The question here is which of 13 crystals of space group R3m that contain sulfur has a band gap of 1.077 eV, within 0.100 eV. The band gap was calculated with PBE0 in VASP, for one candidate at a time. All structures were taken from an earlier relaxation with PBEsol.

For all candidates, the mean atomic mass is already known. The values are given in the following table.

| candidate | mean atomic mass (u) |
|---|---|
| MgZn3Se2S2 | 55 |
| MgHg3Se2S2 | 106 |
| Zn5Se2S3 | 58 |
| NaCSN | 20 |
| CdPbSeS | 108 |
| ZnPbSeS | 96 |
| Zn3Cd2Se2S3 | 68 |
| Zn3BeS4 | 42 |
| Zn3Be2SeS4 | 42 |
| MgPbSeS | 86 |
| ZnHgSeS | 94 |
| BePbSeS | 82 |
| MgCd3Se2S2 | 73 |

Among crystals of space group R3m that contain sulfur, a higher mean atomic mass mostly goes with a smaller band gap, according to earlier results. This guides which candidate to try next. The search begins with BePbSeS. Its band gap is 2.190 eV. This is above the target, so we turned to MgHg3Se2S2, whose mean atomic mass of 106 u is higher. Its result is 1.096 eV. This crystal therefore meets the requirement, and no further candidates need to be calculated.